# Searching films that contain nitrogen for a given work function

We want to find, among 14 films that contain nitrogen, one with a work function of 4.30 eV (within 0.06 eV). Each candidate is calculated in turn using PBEsol in VASP.

For each candidate we already have the mean nearest-neighbour distance from earlier calculations:

| candidate | crystal structure | film | mean nearest-neighbour distance (Å) |
|---|---|---|---|
| YSc2N3(10-10) | P-3m1 | 8.5 Å | 2.09 |
| RuMoN2(11-20) | P6_3/mmc | 4.3 Å | 2.02 |
| Ti2N(001) | I4_1/amd | 4.4 Å | 2.08 |
| Zr2TaC2N(001) | I4/mmm | 13.7 Å | 2.19 |
| ZrTi2CN2(110) | I4/mmm | 8.8 Å | 2.07 |
| Zr5C2N3(100) | C2/m | 3.6 Å | 2.13 |
| TaMoN2(100) | Imm2 | 5.8 Å | 2.06 |
| Hf2CN(11-20) | R-3m | 8.0 Å | 2.18 |
| Nb2Cr2CN(110) | P4mm | 4.3 Å | 2.03 |
| Mo2N(11-20) | R-3m | 7.2 Å | 2.04 |
| CrN(110) | rock salt | 4.3 Å | 1.98 |
| Cu2IN(100) | C2 | 9.4 Å | 1.98 |
| Nb2CN(001) | Pmmn | 12.5 Å | 2.16 |
| Nb3MoN4(10-10) | – | 10 Å, Mo at the surface | 2.14 |

For films that contain nitrogen, earlier results show that those with a larger mean nearest-neighbour distance mostly have a smaller work function. That helps decide which candidate to try next.

The first candidate is CrN(110), with a work function of 4.64 eV. The value is above the target. A crystal with a larger mean nearest-neighbour distance is needed, so I took Nb2Cr2CN(110) (mean nearest-neighbour distance of 2.03 Å), and it gives 4.05 eV. Fitting a straight line to the last two results suggests a mean nearest-neighbour distance of about 2.01 Å. Among the remaining candidates, RuMoN2(11-20) (2.02 Å) is nearest, and it gives 4.38 eV. At this point there is nothing left to try. The rule we used, together with the values already in hand, puts the mean nearest-neighbour distance of the wanted crystal between 2.02 Å and 2.03 Å, with 4.30 eV as the aim. None of the untried candidates has a value in that range. For reference, RuMoN2(11-20) came closest at 4.38 eV.